Calculations with PBEsol, done in CP2K, are used to find the share of Pb replaced by Cd at which the density of CsPbBr3 (cubic perovskite) comes to 4.666 g/cm³, within a tolerance of 0.007 g/cm³. For reference, the available settings are 0, 25, 50, 75 and 100 %, and no others.

At 75 %, the first calculation yields 4.752 g/cm³. This is too high. One run does not show which way to go, so a second run is made at 25 %. It gives 4.663 g/cm³. The value is now close enough to 4.666 g/cm³, and the search ends after two runs. By interpolation, the value would equal 4.666 g/cm³ at about 26.7 %.